The question was at which pressure the band gap of SrSiO3 (cubic perovskite) comes to 3.305 eV, within 0.040 eV. I answered it by calculations with PBEsol in Quantum ESPRESSO. Please keep in mind that the runs are restricted to 0, 5, 10 and 15 GPa.

The first run, at 0 GPa, gave 2.985 eV. 10 GPa was tried next, because the first run, made at the end of the range of settings, gave a value that was too low and left candidates on one side only. It gave 3.603 eV. A linear estimate from the last two runs places the target at about 5.2 GPa. I ran the nearest available setting, 5 GPa, and obtained 3.304 eV. With this result the target is met within the tolerance, after three runs.

The runs described above are listed below in the order in which they were made.

| pressure (GPa) | band gap (eV) |
|---|---|
| 0 | 2.985 |
| 10 | 3.603 |
| 5 | 3.304 |